This search looks for the pressure that gives ScAlO3 (C2/c) a mean nearest-neighbour distance of 1.900 Å ± 0.002 Å. The runs are made with SevenNet-l3i5 in SevenNet 0.13.0. The available settings are limited to 0, 4, 8 and 12 GPa.

The search begins at 0 GPa, which gives 1.922 Å. So far the value is too high. It is known that pressure usually brings the atoms closer together. This points to 4 GPa as the next setting. The result is 1.911 Å. A straight line through the last two runs reaches the target near 8.0 GPa. The nearest available setting is 8 GPa, which gives 1.901 Å. This lies within the tolerance. The search ends after three runs.